# Picking one of the crystals that contain fluorine by its band gap

This section searches 8 crystals that contain fluorine for one with a band gap of 4.10 eV. A deviation of 0.20 eV is allowed. Each candidate is calculated separately with RPBE in Elk. The structures used here come from an earlier relaxation with PBEsol. The following table gives the mean atomic mass of each candidate, which is already known.

```
candidate         structure  mean atomic mass (u)
Cs2BrF              Heusler                 91.18
ScF3                  P-3m1                 25.49
InF3                  P-3m1                 42.95
CsCdF3     cubic perovskite                 60.46
YF3                   P-3m1                 36.48
LuF3                  P-3m1                 57.99
MgF2                 rutile                 20.77
CsBrF6                  R-3                 40.85
```

We use a trend to guide the search. For crystals that contain fluorine, earlier results link a higher mean atomic mass to a smaller band gap in most cases.

First, ScF3 is calculated. The result is 5.75 eV.

This result is too high. So the next candidate should have a higher mean atomic mass. I chose InF3, with a mean atomic mass of 42.95 u. It gives 3.41 eV.

A straight line through the last two results puts the target at a mean atomic mass of about 37.80 u. Of the remaining candidates, YF3 comes nearest, with 36.48 u. It gives 7.94 eV.

A linear estimate from the last two results gives a mean atomic mass of about 41.96 u. The closest remaining candidate is CsBrF6, at 40.85 u. Its result is 4.11 eV.

The target of 4.10 eV is met within the tolerance. The search over crystals took four runs.